### Which of the crystals that contain zirconium has the wanted formation energy?

Among 15 crystals that contain zirconium, we look for one with a formation energy of -1.107 eV/atom, within 0.100 eV/atom. The formation energy is calculated with PBE using Quantum ESPRESSO 7.5, for one candidate after another.

For each candidate, the mean nearest-neighbour distance is known from earlier calculations:

| candidate | mean nearest-neighbour distance (Å) |
|---|---|
| ZrTiO4 (P2/c) | 1.9630 |
| ZrHfSe4 (P-4m2) | 2.6898 |
| ZrHf2TiCu4Si8 (I4mm) | 2.5275 |
| ZrHf2Nb2N5 (R-3m) | 2.2438 |
| LaY3Zr4O14 (R-3m) | 2.1498 |
| ZrTiC2 (P4/mmm) | 2.2662 |
| Zr2Nb3N5 (R-3m) | 2.2338 |
| Zr2HfTiO8 (P-4m2) | 2.0322 |
| Zr2HfO6 (I4/mmm) | 2.2088 |
| Ca3ZrAs2C (P-6m2) | 2.6394 |
| KScZr2O6 (P4/mmm) | 2.1981 |
| Zr3SiGe2O12 (P2) | 1.7784 |
| ZrIrSi3 (I4mm) | 2.4481 |
| ZrSiO4 (I4_1/amd) | 1.7248 |
| ZrPtGe2 (Pmn2_1) | 2.6130 |

Earlier results for crystals that contain zirconium show that those with a larger mean nearest-neighbour distance mostly have a higher formation energy, and this guides the choice of candidates.

For the first candidate, LaY3Zr4O14, the formation energy is -3.485 eV/atom. Below the target: a larger mean nearest-neighbour distance is needed, and ZrHfSe4, at 2.6898 Å, gives -1.063 eV/atom. With this result the search ends: this crystal is the one that was looked for.